Among 9 crystals that contain gallium, a crystal with a transverse speed of sound of 3.037 km/s (tolerance 0.080 km/s) is sought. Candidates are calculated one after the other with MACE-MPA-0 using MACE.

The following table gives the mean atomic mass, already known, for every candidate.

\begin{tabular}{lrr}
\hline
candidate & structure & mean atomic mass (u) \\
\hline
GaIn2Bi2P & I-4m2 & 124.7 \\
LuGa3O6 & R3 & 48.0 \\
ScGaBi2O6 & R-3 & 62.9 \\
GaTlCu2S4 & I-42m & 66.2 \\
LuGa3 & Cu3Au type & 96.0 \\
NaGaSiGeO6 & C2 & 28.9 \\
MgScGaO4 & Imma & 29.0 \\
Al3Ga2InAs6 & P31m & 65.4 \\
Sc4GaN5 & I4/m & 32.0 \\
\hline
\end{tabular}

Earlier results for crystals that contain gallium show that a higher mean atomic mass mostly goes with a lower transverse speed of sound. This is used to guide the choice of candidates.

The search is begun with Al3Ga2InAs6, for which 2.604 km/s is obtained. Too low a value calls for a lower mean atomic mass, and LuGa3O6, with 48.0 u, is calculated next, yielding 3.057 km/s. This crystal is accordingly taken as the one that was looked for, and no further crystals are examined.